This section determines the biaxial strain in the (010) plane for which the mean nearest-neighbour distance of TaCu3As2I2 (Cmm2) is 2.452 Å within 0.001 Å. All runs use PBEsol in GPAW. Runs are available at -1.5, -0.75, 0, +0.75 and +1.5 % and at no intermediate or further settings.

The first calculation is done at -1.5 % and gives 2.441 Å. So far the result is too low. From physics, stretching a crystal usually moves its atoms apart. Accordingly, 0 % was run next, and it gave 2.453 Å. The result is within the tolerance, which ends the search. In total, two runs were needed. By interpolation between the runs, the value 2.452 Å corresponds to about -0.125 %.